We want to find the biaxial strain in the (001) plane at which Zn3Cd2TeSe4 (Imm2) has a strain normal to the plane of 1.61 %, give or take 0.40 %. To find it, we run revPBE in SIESTA 5.4.2. Runs exist for -3, -1.5, +1.5 and +3 %. Those are the only settings we can pick from.

So first we try -3 %. That gives 3.51 %. The current value is too high. It is known that a crystal that is stretched in a plane usually gets thinner across it. Following that, the next setting is -1.5 %, with a result of 1.80 %. That meets the target of 1.61 % within the tolerance. The search took two runs in total.